We seek the pressure at which the volume per atom of Ge5Se3S2 (C2/m) reaches 21.28 Å³ within 0.03 Å³, using calculations with PBE in CP2K. Computations were restricted to 0, 0.5, 1 and 1.5 GPa.

The first run, at 0 GPa, gives 21.79 Å³. As pressure lowers the volume per atom and the result so far is too high, the search moves to 0.5 GPa, giving 21.61 Å³. A linear estimate from the last two runs puts the target at about 1.42 GPa. The nearest setting available is 1.5 GPa, which gives 21.27 Å³. With 21.27 Å³ at 1.5 GPa, the target of 21.28 Å³ is reached after three runs.